For SnPbSeS (R3m), where does the in-plane stress hit 1.252 GPa, to within 0.100 GPa, as we vary the biaxial strain in the (0001) plane? We find out with PET-MAD-S 1.6 in UPET. Keep in mind, though, that runs are possible at -2, -1, +1 and +2 % and nowhere in between.

The first run is at -2 %, and it comes out at -1.188 GPa.

The value so far is too low, and since more stretching needs more tensile stress, the next setting to try is +1 %, which gives 0.643 GPa.

Drawing a straight line through the last two points puts the target near +2.0 %, so we go to +2 %, the closest available setting, and get 1.297 GPa.

That is close enough, and with three runs made the search is finished.